## How the pressure changes the band gap of YScAl2O6 (P2_1/c)

We want the band gap of YScAl2O6 (P2_1/c) to equal 3.408 eV, within 0.010 eV. The setting we vary is the pressure. Each run is a PBEsol calculation in Quantum ESPRESSO 7.5. Only the following settings can be chosen for a run: 0, 2.5, 5 and 7.5 GPa.

Our starting point is 7.5 GPa. There the calculation gives 3.491 eV. The first run sat at one end of the range of settings, and its result came out too high. That leaves settings on one side only. The next run, at 2.5 GPa, gives 3.336 eV. Let us use a straight line through the last two results. It suggests about 4.8 GPa. The closest setting we can run is 5 GPa. The result there is 3.414 eV. This value lies within the tolerance. The search ends after three runs.